Which of 12 crystals of three elements has a band gap of 2.4 eV, within 0.2 eV? We calculate the band gap with r2SCAN+rVV10 in VASP 6.6.1, one candidate at a time. Before these calculations, all structures were relaxed with r2SCAN. For every candidate, the mean atomic mass is known in advance and listed below.

```
candidate	mean atomic mass (u)
Zr2AlC (P6_3/mmc)	55.4
AgAu2Sn (Heusler)	155.1
Mg14AgSb (P-6m2)	35.6
TiMoGe4 (P2/c)	72.4
LuAlO3 (P6_3/mmc)	50.0
TiRu2Sn (Heusler)	92.2
MgZnO2 (Imma)	30.4
VCdO3 (Cmcm)	42.3
In3As2P (C222_1)	87.5
ZrSiO4 (Pmmm)	30.6
AlB2N3 (I-4m2)	15.1
In2TeS (Ima2)	97.3
```

When choosing among crystals of three elements, it helps that a higher mean atomic mass has mostly gone with a smaller band gap in earlier results for such crystals. We let this guide the search. The search opens with In3As2P, whose calculated band gap is 0.4 eV. The value lies below the target, so we turn to Mg14AgSb, whose mean atomic mass of 35.6 u is lower. It comes out at 0.0 eV. With Mg14AgSb we ended up further from the target, contrary to the rule of thumb. Clearly mean atomic mass does not decide everything, and we continue. We are too low, which points to a crystal with a lower mean atomic mass. With 30.4 u, MgZnO2 fits, and it gives 2.5 eV. This is the crystal we were looking for.